At what biaxial strain in the (010) plane does the strain normal to the plane of SnSe (Cmcm) reach −0.353 %, to within 0.050 %? We answer this with calculations using rev-vdW-DF2 in VASP. In this exercise the calculations can be carried out only at the settings -2, -1, +1 and +2 %, so the answer must be chosen from among these values.

Starting at −1 %, we find 0.247 %. So far the value is too high. Since a crystal that is stretched in a plane usually gets thinner across it, the next setting should lie on the side that corrects this, and we therefore try +1 %, which gives −0.228 %. We are closer but not yet there, so we continue in the same direction to +2 %, where we find −0.455 %. No available setting meets the tolerance. The target of −0.353 % lies between the results for the neighbouring settings +1 % and +2 %, but both miss it by too much. Of the two, +2 % comes closest, giving −0.455 %, and a straight-line interpolation between them places the target at about +1.6 %.